I sought, among 9 crystals that contain tin, a crystal with a density of 3.08 g/cm³ within 0.20 g/cm³. The density was computed with PET-OMat-S in UPET, one candidate at a time. I list here the mean atomic mass of the candidates, a quantity already available for all of them.

```
candidate      structure  mean atomic mass (u)
AuSnSb             P2_13                   146
CaZrSi2Sn2          Imm2                    71
AuSn2           fluorite                   145
LiSnBi      half-Heusler                   112
Zn3Cd2SnO6          P3m1                    53
BaSn2              P-3m1                   125
Si5Sn               P3m1                    43
Si4Sn                 C2                    46
Na2Al2SiSn          P4mm                    41
```

For crystals that contain tin, previous results indicate that the density is mostly higher when the mean atomic mass is higher. This tells me which candidate to take next.

The first candidate is AuSnSb, with a density of 9.43 g/cm³. As the value is too high, I went on to Na2Al2SiSn, whose mean atomic mass of 41 u is lower. The calculation gives 2.92 g/cm³. The search is over: this is the crystal that meets the target of 3.08 g/cm³.